This section looks for the biaxial strain in the (001) plane that brings the strain normal to the plane of Ti3NbSi4 (Pmmm) to −1.0 % within 0.2 %. Each run is a PET-OMat-S calculation in UPET. The available settings are -2.4, -1.2, +1.2 and +2.4 %. Nothing in between can be computed.

The first run, at +2.4 %, gives −2.4 %. A value that is too low has to be corrected, and because a crystal that is stretched in a plane usually gets thinner across it, the correction means going to +1.2 %. That run gives −1.1 %. This value is close enough to the target, and we stop after two runs.